At what pressure does LiAlO2 (R-3m) reach a mean nearest-neighbour distance of 1.9662 Å, within 0.0020 Å? Calculations with PET-OMat-S in UPET 0.3.1 can answer that, as follows. Of all the settings one might want, only 0, 3, 6 and 12 GPa can actually be computed.

A first run at 6 GPa comes out at 1.9544 Å. Here it helps to recall that pressure usually brings the atoms closer together. The value is currently too low, so the next run uses 3 GPa and gives 1.9652 Å. That counts as a match for the target, and the search is finished after two runs.